# Locating a target band gap within a set of crystals that contain oxygen

To find a crystal among 13 crystals that contain oxygen with a band gap of 4.73 eV (within 0.20 eV), candidates were calculated one after another at the G0W0@PBE level using VASP 6.6.1. Prior to these calculations, all structures were relaxed with PBE+D3(BJ).

The mean atomic mass of each candidate, which was already known, is listed in the following table.

| candidate | structure | mean atomic mass (u) |
|---|---|---|
| ZrMo2O8 | P-3m1 | 37.4 |
| CrWO6 | Pm | 41.5 |
| TeO2 | Pmc2_1 | 53.2 |
| AlInO3 | R3m | 38.0 |
| ZrMoTeO8 | P3m1 | 40.3 |
| BiClO | P4/nmm | 86.8 |
| MgZnH4O4 | P2/m | 15.8 |
| CdH2O2 | P-3m1 | 29.3 |
| BiIO | P4/nmm | 117.3 |
| PbO | P4/nmm | 111.6 |
| BaO | P4/nmm | 76.7 |
| BiBrO | P4/nmm | 101.6 |
| AlClO | Pmmn | 26.1 |

Among crystals that contain oxygen, a higher mean atomic mass has mostly gone with a smaller band gap in earlier results, and the choice of candidates is guided by this.

Calculated first, BiIO has a band gap of 2.52 eV.

Being too low, this led us to a candidate with a lower mean atomic mass, namely BaO (76.7 u), for which the calculation gives 4.63 eV.

As this value agrees with 4.73 eV within the tolerance, this is the crystal sought, and the search ends here.